**A target Debye temperature among crystals of space group Pmmm**

To find which of 13 crystals of space group Pmmm reaches a Debye temperature of 413.25 K within 10.00 K, the candidates are calculated one by one with PBE in the unnamed plane-wave code.

Earlier calculations give the volume per atom of each candidate, as listed below.

```
candidate   volume per atom (Å³)
SnPb3Se2S2                28.129
Zn2NiPd                   13.282
NbVSi2                    14.518
TiNbSi2                   15.295
HfWSiGe                   16.588
TiTaSi2                   15.274
ZrTiSi2                   16.355
HfWSiC                    14.518
HfVSi2                    15.343
Sn3Pb3Te5S                32.905
BaSrHfTiO6                13.582
ZrVSi2                    15.583
HfPdWSi                   16.141
```

The choice of the next candidate draws on earlier results for crystals of space group Pmmm: there, a larger volume per atom mostly accompanies a lower Debye temperature. A first calculation for TiNbSi2 yields 462.71 K. Since the value is too high, a crystal with a larger volume per atom is chosen next. This is HfWSiGe, with 16.588 Å³, and it gives 320.61 K. From a straight line through the last two points, a volume per atom of about 15.745 Å³ should meet the target. The nearest candidate left is ZrVSi2, at 15.583 Å³, giving 418.42 K. Here the tolerance is met, and this crystal is the one that was looked for.